### A search of crystals that contain oxygen for a prescribed band gap

This section searches 13 crystals that contain oxygen for a band gap of 4.86 eV within 0.20 eV, calculating one candidate at a time with HSE03 in VASP. The crystal structures had previously been relaxed with r2SCAN. The following table lists the candidates together with the mean atomic mass of each, already known.

```
candidate           mean atomic mass (u)
GeO2 (P6_222)                      34.88
TiGeO4 (P321)                      30.75
LuYAl2O6 (P2_1/c)                  41.38
TiGe2O6 (C222)                     32.12
GaInO3 (Pnma)                      46.51
Ba2NbRuO6 (P4/mmm)                 56.46
SrAl2PbO6 (P4/mmm)                 44.48
K3NaTe2O8 (P-3m1)                  37.39
K2TiWO6 (P4/mmm)                   40.59
Sr2HfO4 (I4/mmm)                   59.68
In2CoAg3O6 (C2/m)                  59.01
Ba2CoWO6 (Fm-3m)                   61.34
K2TaBiO6 (P4/mmm)                  56.41
```

For crystals that contain oxygen, previous calculations indicate that the band gap is mostly smaller where the mean atomic mass is higher. The candidates are selected on this basis. The first calculation, for GaInO3, yields a band gap of 3.15 eV. The value lies below the target. Choosing a lower mean atomic mass, the next candidate is K3NaTe2O8 at 37.39 u, giving 4.15 eV. The last two results, connected by a straight line, point to a mean atomic mass of about 30.91 u. The next candidate is therefore TiGeO4, whose mean atomic mass of 30.75 u is closest. Its result is 5.23 eV. A straight line through the last two results places the target at a mean atomic mass of about 33.02 u. Of the remaining candidates, TiGe2O6 comes nearest (32.12 u), and it gives 5.66 eV. Against the expected tendency, TiGe2O6 lies further from the target than the previous candidate. The mean atomic mass is thus not the only factor, and the search goes on. Since the value is too high, the search moves to a higher mean atomic mass and takes GeO2 (34.88 u), which yields 4.95 eV. This crystal is therefore the one sought, and the search ends.